## Finding the biaxial strain in the (0001) plane at which KBrO3 (R3m) reaches a target volume per atom

Goal: find the biaxial strain in the (0001) plane that gives KBrO3 (R3m) a volume per atom of 17.25 Å³, to within 0.02 Å³. Method: r2SCAN in VASP 6.6.1. Runs are possible only at 0, +1.2, +2.4 and +3.6 %.

Starting at 0 % gives 16.79 Å³. The value so far is too low. Since stretching a crystal usually gives it more volume, the next setting is +2.4 %. It gives 17.09 Å³. The last two runs define a straight line. It meets the target at roughly +3.7 %. At +3.6 %, the nearest setting, we get 17.25 Å³. This is within the tolerance. The search ends after three runs.